Here's the question: at which strain along [100] under uniaxial stress does the density of TaNbV2O8 (C2/m) reach 5.98 g/cm³, to within 0.01 g/cm³? We answer it with MACE-MPA-0 calculations in MACE. The runs available to us cover -3, -1.5, 0, +1.5 and +3 %, and nothing in between.

The first run, at 0 %, gives 6.01 g/cm³.

Here is the reasoning. The value is too high, and stretching a crystal usually lowers its density. Following that, we pick +3 % and get 5.96 g/cm³.

A linear estimate from the last two runs points to about +1.8 %. Taking the nearest available setting, +1.5 %, we get 5.98 g/cm³.

Close enough to 5.98 g/cm³, and the search ends after three runs.